This part records a search among 13 crystals of space group P6_3/mmc for a transverse speed of sound of 2.07 km/s, within 0.10 km/s. Each candidate was calculated on its own with PBEsol in VASP 6.6.1. The mean atomic mass of each candidate was already known. I list it below.

| candidate | mean atomic mass (u) |
|---|---|
| CsLiS | 57.3 |
| Zr2RuC | 73.9 |
| Cs3AgO | 104.5 |
| MoC | 54.0 |
| TiAlAg | 60.9 |
| NbPt3 | 169.5 |
| Ti2In | 70.2 |
| TaBeSi | 72.7 |
| Ti3AlN2 | 33.1 |
| BaLiAs | 73.1 |
| K3Sb | 59.8 |
| NaTaO2 | 59.0 |
| ScAlO3 | 24.0 |

Among crystals of space group P6_3/mmc, the earlier calculations mostly pair a higher mean atomic mass with a lower transverse speed of sound. I applied this rule only to crystals of space group P6_3/mmc when choosing the next candidate.

I calculated TaBeSi first. The result was 3.61 km/s.

The value lies above the target, so I went on to Cs3AgO, whose mean atomic mass is higher (104.5 u). It gave 0.94 km/s.

A straight line through the last two results puts the target at a mean atomic mass of about 91.0 u. Of the candidates left, Zr2RuC comes nearest with 73.9 u, and it gave 3.19 km/s.

After three runs, I stopped the search without a match. Judging from the results so far and the rule that guided the search, the wanted crystal should have a mean atomic mass between 73.9 u and 104.5 u, but none of the untried candidates lies in that range. The closest result was that of Zr2RuC, at 3.19 km/s.